Here is how I found the strain along [11-20] under uniaxial stress at which Ti4AlN3 (P6_3/mmc) has a uniaxial stress of -5.525 GPa, to within 0.800 GPa. All runs were done with PET-MAD-S 1.6 in UPET 0.3.1. Bear in mind that the calculations can be set up at -2.4, -1.2, +1.2 and +2.4 % and at no other settings.

I started at +2.4 % and got 7.211 GPa. Since the value was too high and more stretching needs more tensile stress, the sensible next step was -1.2 %. It gave -4.022 GPa.

The change was in the right direction, only too small, so I moved further to -2.4 %. That gave -8.233 GPa. The search ended without a match. The target of -5.525 GPa lies between the results for the neighbouring settings -2.4 % and -1.2 %, but neither comes within the tolerance. -1.2 % is the closer one, giving -4.022 GPa. Interpolating linearly between the two, the target would be reached at about -1.6 %.